Pressure and the density of WMoO6 (P4/mmm)

For WMoO6 (P4/mmm), the pressure is sought at which the density equals 5.628 g/cm³, with a tolerance of 0.020 g/cm³. The values are obtained from calculations with SevenNet-0 in SevenNet. Only the settings 0, 2.5, 5 and 10 GPa are accessible to calculation.

The search begins at 0 GPa, where the result is 5.440 g/cm³.

It is known that pressure raises the density. As the value at this stage is too low, the search proceeds to 2.5 GPa, which gives 5.502 g/cm³.

Drawing a straight line through the two most recent runs gives an estimate of about 7.6 GPa. Of the available settings, 10 GPa lies nearest, and the run there gives 5.675 g/cm³.

With the target bracketed by the runs at 2.5 GPa and 10 GPa, an intermediate setting of 5 GPa is tried, giving 5.562 g/cm³.

The target of 5.628 g/cm³ is bracketed by the results for 5 GPa and 10 GPa, which are neighbours among the available settings, and neither is within the tolerance. The setting 10 GPa comes nearest, with 5.675 g/cm³, and a straight-line interpolation suggests that the target corresponds to about 7.9 GPa.